At which biaxial strain in the (0001) plane does the band gap of NaN3 (R-3m) come to 5.342 eV, within 0.006 eV? Calculations with HSE06@PBE in GPAW answer this. Each crystal structure had first been relaxed with r2SCAN, and these calculations build on that. Runs are available only at the following settings: -1.6, -0.8, 0, +0.8 and +1.6 %.

The search starts at 0 %, which gives 5.288 eV. That is too low. One run does not show which way to go, so a second run follows at -0.8 %. It gives 5.252 eV. Wrong direction. Switching to the other side, the run at +0.8 % gives 5.322 eV. A linear estimate from the last two runs points to about +1.26 %. The run is made at +1.6 %, the nearest available setting, and yields 5.341 eV. That is within the tolerance of the target, so the search ends after four runs in total.